Tuning the volume per atom of Na2IrO3 (C2/m) by strain along [010] under uniaxial stress

For Na2IrO3 (C2/m), which strain along [010] under uniaxial stress gives a volume per atom of 11.258 Å³, within 0.010 Å³? Each run is a PBEsol calculation in the unnamed plane-wave code. Runs can be made only at -2.4, -1.2, 0, +1.2 and +2.4 %. Settings in between cannot be run.

At +2.4 %, the first run gives 11.358 Å³. Because stretching a crystal usually gives it more volume and the current value is too high, the next setting to try is +1.2 %. This yields 11.305 Å³. Draw a straight line through the last two results. It meets the target at roughly +0.1 %. Next run: 0 %, giving 11.252 Å³. That meets the tolerance, and the search stops after three runs.